### Which of the crystals of two elements reaches a target minimum optical phonon frequency

To identify which of 11 crystals of two elements has a minimum optical phonon frequency of 111 cm⁻¹ within 5 cm⁻¹, we calculate the candidates one at a time with PET-OMAD-S in UPET.

Earlier calculations report the bulk modulus of all candidates, and the table below summarises these values.

| candidate | structure | bulk modulus (GPa) |
|---|---|---|
| Mg3W2 | Fmmm | 110.76 |
| Si7Ge | Amm2 | 85.02 |
| Si3Ge7 | R3m | 70.87 |
| LuAl3 | Cu3Au type | 63.93 |
| In4Au | Ccce | 54.75 |
| BaH2 | Pnma | 29.12 |
| WP | I4_1md | 247.06 |
| FeP2 | Pnnm | 183.45 |
| CdS | NiAs type | 77.84 |
| CdSe | wurtzite | 51.29 |
| CuRh3 | P-6m2 | 249.26 |

We rely on earlier results for crystals of two elements, in which a higher bulk modulus mostly accompanies a higher minimum optical phonon frequency, to select among the candidates.

The search begins with Si7Ge, which yields 81 cm⁻¹. This is too low, so we turn to a crystal with a higher bulk modulus: Mg3W2, with 110.76 GPa, gives 36 cm⁻¹. The result for Mg3W2 moves away from the target, against the rule of thumb, so bulk modulus alone does not determine the outcome. We continue the search. Being below the target, this points to a crystal with a higher bulk modulus, and WP, at 247.06 GPa, yields 113 cm⁻¹. The result identifies this crystal as the one sought.